## YGa2 (P6/mmm): the pressure that gives the wanted Fermi velocity

At which pressure does the Fermi velocity of YGa2 (P6/mmm) come to 6.363 ×10⁵ m/s, within 0.010 ×10⁵ m/s? This is determined with PBEsol in the unnamed code. No settings other than 0, 1, 2 and 4 GPa were considered in the runs.

A first run at 0 GPa gives 6.398 ×10⁵ m/s. The first run was made at the extreme setting and gave a value that is too high, so only settings on one side remain. The next run, at 1 GPa, gives 6.361 ×10⁵ m/s. With this, the tolerance is satisfied. In total, two runs were made.